## Screening crystals of space group P3m1 that contain nitrogen by band gap

We calculate the band gap of 11 crystals of space group P3m1 that contain nitrogen one by one with r2SCAN+D4 in VASP until one reaches 1.776 eV within 0.100 eV. Before these calculations, PBEsol relaxes all crystal structures. Each candidate comes with a known mean atomic mass, listed below.

```
candidate  mean atomic mass (u)
AlGaPN                     35.4
Al5InN6                    27.8
GaInN2                     53.1
In2AsN                     79.6
AlGaAsN                    46.4
GaAlN2                     31.2
In2SbN                     91.4
GaIn3N4                    58.8
In2PN                      68.7
Al5GaN6                    24.1
Al3InN4                    31.5
```

For crystals of space group P3m1 that contain nitrogen, earlier results show that the band gap mostly falls as the mean atomic mass rises, with a higher mean atomic mass giving a smaller band gap. This steers the search.

For GaIn3N4, the first candidate, we get 0.299 eV. The result is too low, so we move to a crystal with a lower mean atomic mass: AlGaPN, with 35.4 u. It gives 0.000 eV. Against the rule of thumb, AlGaPN takes us further from the target. The mean atomic mass is clearly not all that counts, and we go on. To bring the value up, we take Al5GaN6, a crystal with a lower mean atomic mass of 24.1 u. The result is 4.021 eV. A linear estimate from the last two results suggests a mean atomic mass of roughly 30.4 u. The closest remaining candidate is GaAlN2, with 31.2 u, whose calculation yielded 3.383 eV. We are above the target and move to a higher mean atomic mass: Al3InN4, at 31.5 u, yields 1.831 eV. With this result the crystal matches 1.776 eV, and the search stops after five runs.